To find the pressure that brings the lattice parameter a of GeTe (R3m) to 4.04 Å (within 0.01 Å), I ran a series of PBEsol calculations with GPAW 26.7.0. You can't pick an arbitrary value here. Runs are possible only at 0, 1.5, 3 and 6 GPa.

I started at 1.5 GPa, which gives 4.12 Å. At this point the result is too high. The physics helps here: pressure usually shortens the lattice parameters. So 3 GPa is the sensible next step, and it returns 4.10 Å. A straight line through the last two runs reaches the target at about 7.5 GPa. The nearest available setting is 6 GPa, which gives 4.04 Å. That meets the target within the tolerance, and the search ends here.